**Search among crystals that contain gallium for a crystal with a prescribed volume per atom**

The search concerned 13 crystals that contain gallium. A volume per atom of 9.281 Å³, with a tolerance of 0.900 Å³, was to be found, and the candidates were calculated one at a time at the MACE-MPA-0 level with MACE. The table below gives the previously known mean atomic mass of each candidate.

\begin{tabular}{lr}
\hline
candidate & mean atomic mass (u) \\
\hline
Ga2AsP (Pmn2\_1) & 61.3 \\
AlGa2N3 (Imm2) & 34.7 \\
AlGa3AsP3 (Amm2) & 50.5 \\
AlGa2Bi3 (I-4m2) & 132.2 \\
TaGaN2O (C2/m) & 58.9 \\
Al3Ga5O12 (P1) & 31.1 \\
RbGaTe2 (P6\_3/mmc) & 102.6 \\
Mg2GaIn (F222) & 58.3 \\
GaPt7 (Fm-3m) & 179.4 \\
Ga3AsN2 (P3m1) & 52.0 \\
LaGa6 (Pm-3m) & 79.6 \\
ScGa3Cu4O8 (P-3m1) & 39.8 \\
La2AlGaO6 (I4/m) & 47.1 \\
\hline
\end{tabular}

The selection is guided by earlier results for crystals that contain gallium, in which a higher mean atomic mass mostly went with a larger volume per atom.

1. The calculations began with LaGa6, whose volume per atom came out as 29.544 Å³.
2. A result above the target was obtained, so Al3Ga5O12 was selected, having a lower mean atomic mass of 31.1 u. The calculation gave 9.246 Å³.

This crystal meets the tolerance and is recorded as the result of the search, which required two runs.